At what biaxial strain in the (0001) plane is the mean nearest-neighbour distance of InAlN2 (P3m1) equal to 1.983 Å, within 0.001 Å? We settle this with PBE calculations in VASP 6.6.1. Calculations can be done at -3, -2, -1 and 0 % and at no other settings.

At 0 %, the first result is 1.992 Å. The current value is too high. From physics, stretching a crystal usually moves its atoms apart, so the search moves on to −2 %. The result is 1.983 Å. That is within the tolerance, so the search ends here after two runs.